### Finding the biaxial strain in the (001) plane that gives Ge4Se5S3 (C2) a wanted strain normal to the plane

The question is which biaxial strain in the (001) plane gives Ge4Se5S3 (C2) a strain normal to the plane of -0.252 %, allowing a deviation of 0.050 %. I answer it with Quantum ESPRESSO 7.5, at the PBE level. I can only run calculations at the following settings: -2, -1, +1 and +2 %.

The run at +2 % comes first and gives -0.482 %. I next try +1 %, because the current value is too low and a crystal that is stretched in a plane usually gets thinner across it. The run gives -0.239 %. This is within the tolerance, so I stop here.